At what biaxial strain in the (001) plane does the minimum direct gap of ZrHfO4 (Pc) reach 6.841 eV, to within 0.005 eV? This is answered with a series of DSH+SOC calculations in the unnamed plane-wave code. All structures were first relaxed with r2SCAN and then used unchanged in the calculations. The workflow supports runs at the following settings only: -1, -0.5, 0, +0.5 and +1 %.

The search begins with a run at 0 %. The result is 6.906 eV. The result exceeds the target. To establish the direction, a further run is made at −1 %, returning 6.933 eV. The last step went the wrong way, so the next run is at +0.5 %, on the other side. It gives 6.871 eV. A straight line through the last two runs reaches the target at about +1.23 %. The nearest available setting is +1 %, which gives 6.839 eV. This meets the target of 6.841 eV within the tolerance, which concludes the search.

All runs from this workflow are summarised in the following table, in order of execution.

```
strain (%)  minimum direct gap (eV)
0                             6.906
−1                            6.933
0.5                           6.871
1                             6.839
```